This search finds the pressure for which the volume per atom of Nb2AsNO (P2/m) equals 17.876 Å³ within 0.050 Å³. Calculations: PBEsol, VASP 6.6.1. Calculations exist for 0, 2, 4 and 6 GPa and for no other settings.

First run: 4 GPa, giving 17.492 Å³. Because pressure lowers the volume per atom, a result that is too low calls for a move toward 2 GPa. That run gives 17.747 Å³. The change was in the right direction but too small. A run further on, at 0 GPa, gives 18.020 Å³. We found no setting within the tolerance. The target of 17.876 Å³ lies between the values for 0 GPa and 2 GPa. Of these, 2 GPa is closer, at 17.747 Å³. Interpolating between the two gives roughly 1.1 GPa.